The strain along [001] under uniaxial stress is sought at which Ge2Sn2Te3Se (Cm) has a mean nearest-neighbour distance of 2.8330 Å within 0.0006 Å. Each run is an r2SCAN calculation in VASP. Calculations are available only at -1.5, -0.75, 0, +0.75 and +1.5 %.

The first run, at 0 %, gives 2.8281 Å. Since the result is too low and the direction is not yet known, a second run at +1.5 % follows, giving 2.8230 Å. A straight line through the last two runs reaches the target at about −1.44 %. The nearest available setting, −1.5 %, gives 2.8357 Å. A linear estimate from the last two runs puts the target near −0.86 %. The closest setting available is −0.75 %, which gives 2.8328 Å. The target 2.8330 Å is met within the tolerance, which ends the search after four runs.